Searching films that contain magnesium for a target surface energy

The task is to find, among 14 films that contain magnesium, the one with a surface energy of 1.5 J/m² within 0.1 J/m². Calculations with r2SCAN in VASP treat the candidates one by one. The following table gives the mean nearest-neighbour distance of each candidate from earlier calculations.

| candidate | crystal structure | film | mean nearest-neighbour distance (Å) |
|---|---|---|---|
| MgCdTe2(11-20) | R3m | 9.2 Å | 2.7615 |
| MgSe(11-20) | wurtzite | 10.5 Å | 2.5237 |
| MgO(001) | rock salt | 10.5 Å | 2.0909 |
| MgF2(101) | rutile | 10.3 Å | 1.9426 |
| Mg3SnPb2Se6(010) | C2/m | 12.4 Å | 2.6768 |
| MgSnPbSe3(11-20) | P3m1 | 4.1 Å | 2.6807 |
| MgZnO2(001) | I4_1/amd | 6.4 Å | 2.0982 |
| MgCdAsCl(11-20) | P3m1 | 6.6 Å | 2.4884 |
| MgInBr3(001) | Pnma | 15.1 Å | 2.7351 |
| MgCuSb(110) | half-Heusler | 10.9 Å | 2.6141 |
| MgGeO3(001) | Pnma | 5.0 Å | 1.8604 |
| KMgBi(100) | P4/nmm | 12.2 Å | 3.1415 |
| CaMg2Sb2(10-11) | P-3m1 | 14.2 Å | 2.8772 |
| MgHf2O5(010) | Cmcm | 10.3 Å | 1.9708 |

Among films that contain magnesium, a larger mean nearest-neighbour distance mostly goes with a lower surface energy, according to earlier results. The search uses this to choose candidates.

A calculation for MgO(001), the first candidate, gives a surface energy of 1.1 J/m². Since the value lies below the target, the search picks MgGeO3(001), whose mean nearest-neighbour distance of 1.8604 Å is smaller. It gives 1.4 J/m². The search ends here, after two runs, with this crystal as the answer.